**Finding the biaxial strain in the (010) plane at which ScTaPb2O6 (Amm2) reaches a set density**

Target: a density of 8.85 g/cm³, within 0.02 g/cm³, for ScTaPb2O6 (Amm2). Setting varied: biaxial strain in the (010) plane. Method: PBEsol in the unnamed code. Calculations are available only at 0, +1.2, +2.4 and +3.6 %.

Starting at 0 %, the value is 8.99 g/cm³. So far the result is too high. Because stretching a crystal usually lowers its density, the search moves to +2.4 %. The result there is 8.70 g/cm³. By a linear estimate the target lies at about +1.2 %. The run at +1.2 %, the nearest setting, gives 8.85 g/cm³. This is within the tolerance, so the search ends.